## A search among crystals that contain calcium for a specified density

Which of 13 crystals that contain calcium has a density of 6.3 g/cm³, within 0.2 g/cm³? The density is calculated for one candidate at a time with r2SCAN in VASP 6.6.1.

The candidates and their mean atomic mass, which is already known, are given below.

```
candidate,mean atomic mass (u)
CaMg3H8 (Immm),10.1
Ba3CaPd2O6 (C2),63.4
SrCa2AsN (P4/mmm),51.3
CaPb2O5 (C2/c),66.8
K5SrCaP3 (I-4m2),41.6
Ba2Ca2BiPS (I4mm),89.5
Ca2Br3Cl (Pm),59.2
CaZr2PbO6 (P4/mmm),52.6
CaLi2 (cubic Laves),18.0
SrCaZrNbO6 (F-43m),40.8
CaSiN2 (I-42d),24.0
Ca6SiGeO2 (Fm-3m),37.3
Ca4I5Br3 (Cm),86.2
```

Previous calculations on crystals that contain calcium show that a higher density is mostly found together with a higher mean atomic mass. The next candidate is chosen with this in mind. Calculation begins with CaPb2O5, which gives 7.2 g/cm³. Being too high, the last result points to a lower mean atomic mass. CaZr2PbO6, with 52.6 u, is calculated next and gives 6.2 g/cm³. This is the crystal that was sought, and the search ends here.